# Which of the crystals of space group R3m has the maximum zone-centre phonon frequency without LO shift I want?

I look for a maximum zone-centre phonon frequency without LO shift of 420.96 cm⁻¹, within 10.00 cm⁻¹, among 14 crystals of space group R3m. The calculations are done with PBEsol in VASP, one crystal at a time.

I start from the volume per atom of the candidates, which is known from earlier calculations:

```json
[
  {"candidate": "GaInSbN", "volume per atom (Å³)": 21.44},
  {"candidate": "Al4GaSb3P2", "volume per atom (Å³)": 25.41},
  {"candidate": "Mg2PCl", "volume per atom (Å³)": 24.80},
  {"candidate": "ZnCd3Te3Se", "volume per atom (Å³)": 31.09},
  {"candidate": "AlGa4As2P3", "volume per atom (Å³)": 21.16},
  {"candidate": "Al2Ga2InAs5", "volume per atom (Å³)": 23.86},
  {"candidate": "In5SbAs3P", "volume per atom (Å³)": 28.90},
  {"candidate": "ZnS", "volume per atom (Å³)": 19.24},
  {"candidate": "Al4GaAsP4", "volume per atom (Å³)": 20.87},
  {"candidate": "Cd4HgTe5", "volume per atom (Å³)": 34.30},
  {"candidate": "MgCdTe2", "volume per atom (Å³)": 33.80},
  {"candidate": "BaSrHf2O6", "volume per atom (Å³)": 14.01},
  {"candidate": "AlGa3SbP3", "volume per atom (Å³)": 22.15},
  {"candidate": "AlInBiP", "volume per atom (Å³)": 28.43}
]
```

I rely on a pattern seen earlier for crystals of space group R3m: those with a larger volume per atom mostly show a lower maximum zone-centre phonon frequency without LO shift.

Starting with AlInBiP, I get 403.08 cm⁻¹. The result is too low. The next candidate should have a smaller volume per atom, so I take Al4GaSb3P2, with 25.41 Å³, and obtain 424.35 cm⁻¹. This is near enough to 420.96 cm⁻¹, and I take this crystal as the one sought.